The biaxial strain in the (10-10) plane at which K3CO3F (R-3c) reaches a given minimum direct gap

For K3CO3F (R-3c), the question is which biaxial strain in the (10-10) plane brings the minimum direct gap to 5.591 eV, within 0.010 eV. Runs with HSE06@PBE in GPAW settle it. Before these calculations were made, the structures were relaxed with PBE, a different method. For this question the available settings are -2, -1, 0, +1 and +2 %, and the answer must be drawn from among them.

The first run, at 0 %, gives 5.661 eV.

Since the value is too high and a single run gives no direction, a further run follows at +1 %. It gives 5.588 eV.

The target of 5.591 eV is thus met within the tolerance, and the search ends.